### Finding the share of Ni replaced by Au that gives NiS (NiAs type) a set lattice parameter a

Using PBEsol in VASP, we searched for the share of Ni replaced by Au giving a lattice parameter a of 3.504 Å for NiS (NiAs type), to within 0.005 Å. The available runs covered 0, 5.56, 8.33 and 16.67 % and no other settings.

Starting at 8.33 %, we obtained 3.449 Å. The value was below the target, and the direction was not yet known, so we tried 0 % next. This gave 3.406 Å.

A straight line through the last two runs reached the target at about 19.0 %. The nearest available setting was 16.67 %, which gave 3.502 Å. The value was within the tolerance, which ended the search.